Finding the pressure at which BaLiF3 (cubic perovskite) has a given minimum direct gap

The task is to find the pressure at which BaLiF3 (cubic perovskite) has a minimum direct gap of 6.638 eV. A deviation of 0.005 eV is allowed. Each run is a calculation with PBEsol, done in VASP. Calculations are available only at 0, 2, 4, 6 and 8 GPa.

First, a run at 0 GPa. This gives 6.610 eV.
The first run used a setting at one end of the range, and its value is too low. Only settings on one side remain. The next run uses 4 GPa. It gives 6.667 eV.
Fit a straight line to the last two points. The target falls at about 2.0 GPa. So the next run is at 2 GPa. It gives 6.641 eV.
This meets the target of 6.638 eV within the tolerance. The search took three runs.